For CdS (wurtzite), what thickness of a film with (10-10) faces gives a band gap of 1.960 eV within 0.030 eV? Calculations with PBEsol, done in GPAW 26.7.0, will tell us. Keep in mind that the search is limited to the settings 3.6, 7.1, 10.7 and 14.3 Å, because runs can only be carried out at these.

A first run at 7.1 Å returns 1.573 eV.

That is lower than we want. One run alone does not show which way the setting should change, so a second run follows at 10.7 Å, giving 1.417 eV.

The change went in the wrong direction, so the next run is at 3.6 Å, on the opposite side, giving 1.961 eV.

This result meets the target within the tolerance, so we stopped the search at this point.

To see the runs side by side, the table below gives each of them in the order it was carried out.

| thickness (Å) | band gap (eV) |
|---|---|
| 7.1 | 1.573 |
| 10.7 | 1.417 |
| 3.6 | 1.961 |